**Finding the right biaxial strain in the (010) plane for a chosen minimum direct gap in GaAl3N4 (Pm)**

The aim is to find the biaxial strain in the (010) plane that gives GaAl3N4 (Pm) a minimum direct gap of 3.301 eV, within 0.020 eV. This is worked out with a series of calculations using PBEsol in the unnamed code. Only -2, -1, 0, +1 and +2 % are available as settings for the runs.

To begin with, a run at −1 % gives 3.542 eV. It is too high so far, but one run alone cannot tell us which way to move. A second run at +1 % gives 3.295 eV. With this result inside the tolerance, the search is complete after two runs.